For Zn2SeS (Pmn2_1), the share of Zn replaced by Cd giving a density of 4.98 g/cm³ within 0.02 g/cm³ is sought through PBEsol calculations in VASP. Runs are available at 0, 25, 50, 75 and 100 % and at no intermediate values.

Starting from 75 %, the result is 5.21 g/cm³.

This is too high, and one run does not indicate the direction, so a second run at 100 % follows. It gives 5.27 g/cm³.

The wrong direction was taken last time. A run at 50 % returns 5.11 g/cm³.

From a straight line through the two latest results, the target lies near 9 %. We use 0 %, the closest setting, and obtain 4.83 g/cm³.

Following a straight line through the latest pair of runs points to roughly 27 %. The calculation at 25 % returns 4.98 g/cm³.

This lies within the tolerance of the target, so the search ends after five runs.